Goal: find the biaxial strain in the (001) plane that brings the in-plane stress of HfCo2Si2 (I4/mmm) to 5.253 GPa within 0.600 GPa, using PBEsol calculations in VASP 6.6.1. My runs are limited to -2.4, -1.2, +1.2 and +2.4 %.

Starting point: −2.4 %, with a result of −9.930 GPa.

The value so far is too low. Since more stretching needs more tensile stress, I moved to −1.2 %, which gave −4.700 GPa.

From the last two runs, a linear estimate points to about +1.1 %, so I chose +1.2 % as the nearest available setting. It gives 3.867 GPa.

Closer, but still short of the target. Going further, to +2.4 %, gives 7.087 GPa.

I have to report that none of the settings fits. +1.2 % and +2.4 % are neighbours and bracket 5.253 GPa, but both are outside tolerance. Of the two, +1.2 % is closer at 3.867 GPa. A linear estimate between them gives about +1.7 %.